# Biaxial strain in the (010) plane as a control on the band gap of Si2N2O (Cmc2_1)

The task is to find the biaxial strain in the (010) plane at which the band gap of Si2N2O (Cmc2_1) reaches 6.146 eV, within 0.030 eV, using r2SCAN calculations in the unnamed plane-wave code. Runs are possible at -3, -2, -1 and 0 % only, so the answer has to be one of these settings.

Starting at 0 %, the calculation gives 5.611 eV. With the first setting already at the limit of the range and its result too low, every remaining candidate lies on one side. Next in line is -1 %, with a result of 5.789 eV. From a linear estimate through the last two runs, the target lies near -3.0 %, so the next run is at -3 %, the closest setting available. It gives 6.137 eV. With this value inside the tolerance, the search stops after three runs.